The task is to find the pressure at which Ti2MoN3 (P-3m1) has a mean nearest-neighbour distance of 2.094 Å. A result within 0.001 Å counts. We use PBEsol in Quantum ESPRESSO 7.5. Our choice is limited to 0, 1.5, 3 and 4.5 GPa. Any other setting is outside what we can compute.

First try: 0 GPa. This gives 2.103 Å. So far the value is too high. Since pressure usually brings the atoms closer together, the search moves to 1.5 GPa. That run gives 2.099 Å. From a straight line through the last two results, we expect the target near 3.4 GPa. The nearest setting on offer is 3 GPa. There we get 2.096 Å. A linear estimate gives about 4.0 GPa. We pick 4.5 GPa, the closest available setting. The run gives 2.093 Å. The result lies within the tolerance. The search is over after four runs.

For reference, the next table repeats each run from the text above, in the sequence in which the runs were carried out.

| pressure (GPa) | mean nearest-neighbour distance (Å) |
|---|---|
| 0 | 2.103 |
| 1.5 | 2.099 |
| 3 | 2.096 |
| 4.5 | 2.093 |